Among 14 crystals that contain zinc, one with an effective electron mass of 1.447 mₑ (tolerance 0.050 mₑ) is sought. Candidates are calculated one after the other with r2SCAN in VASP. Previous calculations have established the minimum direct gap of each candidate. These values are collected here.

```json
[
  {"candidate": "MgZn2O3", "structure": "Cm", "minimum direct gap (eV)": 2.0},
  {"candidate": "Zn6TeS5", "structure": "P31m", "minimum direct gap (eV)": 2.3},
  {"candidate": "ZnSe", "structure": "zinc blende", "minimum direct gap (eV)": 1.9},
  {"candidate": "ZnSe", "structure": "P3m1", "minimum direct gap (eV)": 1.9},
  {"candidate": "VZnAsO6", "structure": "Cm", "minimum direct gap (eV)": 2.4},
  {"candidate": "RbZnCO3F", "structure": "P-6m2", "minimum direct gap (eV)": 1.7},
  {"candidate": "CaZn2O3", "structure": "I4/mmm", "minimum direct gap (eV)": 2.4},
  {"candidate": "Zn4Cd2Te3S3", "structure": "Cm", "minimum direct gap (eV)": 1.0},
  {"candidate": "Zn2Ge2N3Cl3", "structure": "R3", "minimum direct gap (eV)": 1.7},
  {"candidate": "Zn2GePb2O8", "structure": "C2/m", "minimum direct gap (eV)": 0.9},
  {"candidate": "Zn2Cd2TeSeS2", "structure": "Amm2", "minimum direct gap (eV)": 1.1},
  {"candidate": "Zn3HgTe2Se2", "structure": "Pm", "minimum direct gap (eV)": 0.7},
  {"candidate": "Mg4ZnHgAs4", "structure": "P3m1", "minimum direct gap (eV)": 0.5},
  {"candidate": "ZnWO4", "structure": "P2/c", "minimum direct gap (eV)": 3.3}
]
```

The choice of candidates is guided by earlier results for crystals that contain zinc, in which a larger minimum direct gap mostly came with a larger effective electron mass. A first calculation, for Zn6TeS5, yields 0.192 mₑ. To bring the value up, we go to a larger minimum direct gap. The candidate ZnWO4, at 3.3 eV, gives 1.421 mₑ. It matches the target of 1.447 mₑ within the tolerance, and the search stops after two runs.